The bulk modulus across crystals with the rock-salt structure and the search for a target value

The task is to find, among 13 crystals with the rock-salt structure, a crystal whose bulk modulus is 68 GPa within 7 GPa. The calculations use RPBE in GPAW. They are done one candidate at a time. Previous calculations already give one property for each candidate. That property is the volume per atom. The table shows it.

| candidate | volume per atom (Å³) |
|---|---|
| AlSb | 24.364 |
| AlAs | 19.058 |
| AlP | 16.617 |
| InN | 13.253 |
| InAs | 24.327 |
| LaP | 28.399 |
| SiC | 8.523 |
| GaP | 17.701 |
| ScN | 11.684 |
| GeC | 10.647 |
| GaAs | 20.173 |
| TaC | 11.367 |
| LaBi | 38.035 |

Among crystals with the rock-salt structure, a larger volume per atom mostly goes with a lower bulk modulus. Earlier results show this. It guides which candidate to try next.

The first candidate is GaP. Its bulk modulus comes out as 86 GPa. We are above the target. We pick a crystal with a larger volume per atom. That is AlAs, with 19.058 Å³, and it gives 78 GPa. Above the target, so we move to a larger volume per atom. GaAs (20.173 Å³) yields 67 GPa. That crystal meets the target of 68 GPa. The search ends after three runs.